### Finding the biaxial strain in the (100) plane that gives SrRuO3 (I4/mcm) the wanted volume per atom

The question here is at which biaxial strain in the (100) plane the volume per atom of SrRuO3 (I4/mcm) reaches 12.43 Å³, within 0.02 Å³. I answer it with calculations using PET-OMat-S in UPET. For reference, the settings that can be run are -1.2, 0, +1.2 and +2.4 %. Values in between cannot be computed directly.

At -1.2 % the result is 12.27 Å³. So far the result is too low. It is known that stretching a crystal usually gives it more volume. That points to +1.2 % as the next setting, and it gives 12.57 Å³. From the last two runs, a linear estimate gives +0.1 %. The closest setting available is 0 %, and it gives 12.42 Å³. That meets the target: at 0 % the value is 12.42 Å³, close enough to 12.43 Å³. The search took three runs.